Target: a density of 8.968 g/cm³ for HfNbO4 (R-3m), within 0.010 g/cm³. Parameter: biaxial strain in the (0001) plane. Method: PBEsol in SIESTA 5.4.2. Permitted settings for the runs: -3, -2, -1 and 0 %.

The first run, at -3 %, gives 9.112 g/cm³. So far the value is too high. It is known that stretching a crystal usually lowers its density. The next setting is therefore -2 %, which gives 9.032 g/cm³. A straight line through the last two runs reaches the target at about -1.2 %. The nearest available setting is -1 %, which gives 8.974 g/cm³. The deviation from the target is within the tolerance, which ends the search.